The question is which of 8 crystals of space group P-4m2 that contain arsenic reaches a band gap of 0.72 eV within 0.06 eV. Each candidate gets its own r2SCAN calculation in VASP 6.6.1.

For reference, here is the formation energy of every candidate from earlier calculations.

| candidate | formation energy (eV/atom) |
|---|---|
| Al3CuAs2Te2 | −0.514 |
| In2SbAs | −0.294 |
| Al3CuAs2S2 | −0.771 |
| GaAs3N4 | 0.688 |
| ZnGeAs2 | −0.205 |
| AlGaIn2As4 | −0.449 |
| Al3CuAs2Se2 | −0.686 |
| Al2BiAs | −0.252 |

The choice is guided by earlier results for crystals of space group P-4m2 that contain arsenic, where a higher formation energy has mostly come with a smaller band gap.

The first candidate is ZnGeAs2, and its band gap comes out as 0.00 eV. The result is too low. Next is Al3CuAs2Se2, whose formation energy is lower at −0.686 eV/atom, and it gives 1.40 eV. The last two results define a straight line that reaches the target at a formation energy of about −0.452 eV/atom. Of the candidates not yet calculated, AlGaIn2As4 (−0.449 eV/atom) is closest, and its result is 0.72 eV. This crystal meets the target within the tolerance, and I stopped after three runs.